From a set of 10 crystals of space group R3m, a crystal with a minimum direct gap of 2.37 eV, within 0.20 eV, is to be found by successive r2SCAN calculations with VASP 6.6.1. Below, the candidates are given with the mean nearest-neighbour distance known from earlier calculations.

```
candidate,mean nearest-neighbour distance (Å)
CaZrNi2Sb2,2.6025
Cd3PbTe4,2.8748
Y2Sc2GaN5,2.2836
Si3Sn,2.4147
Al3B4N7,1.6187
Ba3AsPO8,1.8623
NaAsNF,2.0816
AlInAs2,2.4998
YVNi2Sn2,2.4854
CdSnO3,2.1433
```

Candidates are selected on the basis that, for crystals of space group R3m, earlier results mostly link a larger mean nearest-neighbour distance with a smaller minimum direct gap.

For Cd3PbTe4, chosen as the starting candidate, the minimum direct gap is found to be 1.36 eV. The result lies below the target, and the next candidate is therefore AlInAs2, whose mean nearest-neighbour distance is smaller at 2.4998 Å. A value of 1.06 eV is obtained. The value obtained for AlInAs2 does not follow the expected trend, suggesting that factors other than mean nearest-neighbour distance play a role. Further candidates are calculated. As the result is too low, Y2Sc2GaN5 is calculated next, its mean nearest-neighbour distance of 2.2836 Å being smaller. It yields 1.63 eV. Linear estimation based on the last two results indicates a mean nearest-neighbour distance of roughly 2.0029 Å. The candidate nearest to this, NaAsNF at 2.0816 Å, results in 2.42 eV. This result is within the tolerance, so this crystal was identified as the one sought.